Matching a target band gap within a set of single layers

Which of 12 single layers has a band gap of 1.106 eV, within 0.100 eV? We calculate the band gap one candidate at a time with vdW-DF-cx in VASP.

Earlier work has given us the mean nearest-neighbour distance for all candidates, shown in the following table.

\begin{tabular}{lr}
\hline
candidate & mean nearest-neighbour distance (Å) \\
\hline
TiSeS & 2.451 \\
GeSnO4 & 1.979 \\
CdSnTe2 & 2.823 \\
SnSe2 & 2.720 \\
GeSb2Te3S & 2.875 \\
BN & 1.450 \\
GeSnSe4 & 2.614 \\
GeSnTe4 & 2.855 \\
CdSnS2 & 2.503 \\
CdSnSe2 & 2.639 \\
GeSnS4 & 2.465 \\
WS2 & 2.407 \\
\hline
\end{tabular}

Earlier results for single layers show that those with a larger mean nearest-neighbour distance mostly have a smaller band gap. We use this to guide the choice.

The search begins with GeSnTe4, which gives 0.000 eV. Too low. We move to CdSnS2, whose mean nearest-neighbour distance is smaller at 2.503 Å, and get 1.824 eV. From a straight line through the last two points, the target should sit at a mean nearest-neighbour distance of about 2.642 Å. CdSnSe2, at 2.639 Å, is the closest one left and gives 1.486 eV. The last two results, joined by a straight line, call for a mean nearest-neighbour distance of about 2.792 Å. We take CdSnTe2, the nearest remaining match at 2.823 Å, and get 1.081 eV. This is close enough, so the search ends with this crystal after four runs.